## Elastic constant C44 among crystals of space group R3m

This entry seeks, among 10 crystals of space group R3m, one with an elastic constant C44 of 36.1 GPa, within 3.0 GPa. The elastic constant C44 is calculated for one candidate at a time with MACE-MPA-0 in MACE.

From earlier calculations, the mean nearest-neighbour distance of every candidate is already known:

```
candidate	mean nearest-neighbour distance (Å)
AlCoCu2	2.506
Zr2HfNb2N5	2.247
Si13Ge	2.368
Al2Ga3Sb2As3	2.518
Si5Ge4C	2.264
Si5Ge2C3	1.996
NbCrSiC	2.194
BaHfSe2	2.716
Mn4Te2SeS	2.596
ZrGe5Sn4	2.614
```

Earlier results for crystals of space group R3m show that those with a larger mean nearest-neighbour distance mostly have a lower elastic constant C44. This guides the choice among the candidates.

BaHfSe2 comes first. Its elastic constant C44 is 6.8 GPa. Since the result falls short of the target, Mn4Te2SeS follows, its mean nearest-neighbour distance being smaller at 2.596 Å. The result is 11.9 GPa. Linear estimate: a mean nearest-neighbour distance near 2.027 Å. The closest remaining candidate is Si5Ge2C3, at 1.996 Å, with a result of 36.3 GPa. With this result, the crystal sought has been found, and the search stops after three runs.